## Adjusting pressure to reach a set mean nearest-neighbour distance in RuMoN2 (R-3m)

At which pressure would the mean nearest-neighbour distance of RuMoN2 (R-3m) come to 2.1189 Å, within 0.0007 Å? This was determined by LDA calculations in SIESTA 5.4.2. The set of settings at which runs could be made was restricted to 0, 2, 4, 6 and 8 GPa.

Starting at 0 GPa, the calculated value was 2.1227 Å. The current value was too high, and pressure usually brings the atoms closer together. Accordingly, 4 GPa was chosen as the next setting. Its run gave 2.1156 Å. A straight line through the last two runs reached the target at about 2.1 GPa. The nearest setting available was 2 GPa, which gave 2.1192 Å. This was within the tolerance of the target, and the search ended after three runs.